### Tuning the band gap of Rb2Mg2BiSb (P4mm) by strain along [001] under uniaxial stress

Task: find the strain along [001] under uniaxial stress at which the band gap of Rb2Mg2BiSb (P4mm) reaches 1.04 eV, within 0.01 eV. Calculations with r2SCAN+rVV10 in VASP answer this. Before these calculations, all structures had been relaxed with PBE. At -2, -1, 0, +1 and +2 % a run is possible, and at no other setting.

Starting at 0 % yields 1.09 eV. Too high so far. With a single point the direction is unknown, so −2 % is tried next, giving 1.18 eV. By a linear estimate, the target lies near +1.1 %. The next run uses the nearest setting, +1 %, and returns 1.04 eV. Close enough to 1.04 eV. The search stops after three runs.